**A search over pressure for the wanted density of Sr2ZrTiO6 (P4/mmm)**

Here is the question. At which pressure does the density of Sr2ZrTiO6 (P4/mmm) reach 5.45 g/cm³, within 0.01 g/cm³? We answer it with PBEsol calculations in Quantum ESPRESSO 7.5. Nothing between the listed points is computed. The available settings are 0, 2, 4 and 6 GPa.

The search begins at 4 GPa, which gives 5.40 g/cm³. Right now we are too low. From physics, pressure raises the density. So the next run should use 6 GPa. That run gives 5.46 g/cm³.

This is close enough to 5.45 g/cm³. We are done, after two runs. For exactly 5.45 g/cm³, interpolation between the runs points to about 5.67 GPa.